The task is to locate the share of Se replaced by S for which the mean nearest-neighbour distance of GaSe (single layer) equals 2.468 Å, with a tolerance of 0.006 Å. All runs use SevenNet-l3i5+D3(BJ) in SevenNet. Calculations are available only at 0, 25, 50, 75 and 100 %, so the question can be answered only for these settings.

At 100 %, the initial calculation yields 2.342 Å. Because the opening run at the extreme end of the range already produced a value below the target, the search could move in one direction only. At 50 % the result was 2.374 Å. The direction of the last step was correct, but the target was not reached. Continuing to 25 % gives 2.422 Å. Drawing a straight line through the two most recent results puts the target near 1 %. The closest setting that can be used, 0 %, yields 2.465 Å. With this value inside the tolerance, no further runs are needed.